The volume per atom of TaAs (CsCl type) is to be brought to 15.65 Å³, within 0.07 Å³, by a suitable choice of biaxial strain in the plane normal to [110]. The calculations use PBE in the unnamed code. Runs are possible at -3.9, -0.66, -0.56, 0 and +2.4 %, and not at any setting in between.

The search starts at 0 %, with a result of 16.62 Å³. Here the value is too high, and stretching a crystal usually gives it more volume. This points to -0.66 % as the next setting, which yields 16.46 Å³.

A straight line through the last two runs reaches the target at about -4.00 %. The nearest available setting is -3.9 %, which gives 15.70 Å³. The result lies within the tolerance, and the search stops here.